The aim is to find the biaxial strain in the (001) plane at which the band gap of MgZn3Te4 (Amm2) reaches 2.036 eV, within 0.006 eV. This is determined by calculations with HSE06 in VASP. All calculations were performed on structures that had been relaxed beforehand with r2SCAN. Calculations are available only at the following settings: -0.75, 0, +0.75 and +1.5 %.

At 0 %, the starting point, the calculation returns 2.154 eV.

This is too high. Since a single run does not show in which direction to move, a second run is made at +1.5 %, giving 2.036 eV. The result matches the target within the tolerance, and the workflow stops after two runs.